Runs with PBEsol in VASP 6.6.1 were carried out on GaAs (zinc blende) to find the strain along [111] under uniaxial stress that gives a volume per atom of 23.03 Å³, within 0.03 Å³. The runs are limited to 0, +1.2, +2.4 and +3.6 %, and no other settings can be calculated.

A first run was made at 0 %, giving 22.67 Å³.

It is known that stretching a crystal usually gives it more volume. As the current value is too low, +1.2 % is chosen for the next run, and a value of 22.84 Å³ is obtained.

The linear estimate based on the last two runs is about +2.5 %. Since +2.4 % is the nearest available setting, it was chosen, giving 23.02 Å³.

The tolerance is met, so the search is ended here.